# Finding the pressure that gives Ti3Cu5Mo2 (P3m1) a set volume per atom

At which pressure does the volume per atom of Ti3Cu5Mo2 (P3m1) come to 13.036 Å³, within 0.060 Å³? We find out with r2SCAN in VASP. Only a fixed set of settings is available: 0, 5, 10 and 15 GPa.

The first run, at 5 GPa, gives 13.723 Å³. Our current result is too high. Because pressure lowers the volume per atom, we choose 10 GPa next. That run gives 13.347 Å³. The linear estimate from the last two runs is about 14.1 GPa. The nearest setting we can use is 15 GPa. The result is 13.019 Å³. This lies within the tolerance of the target, so the search ends.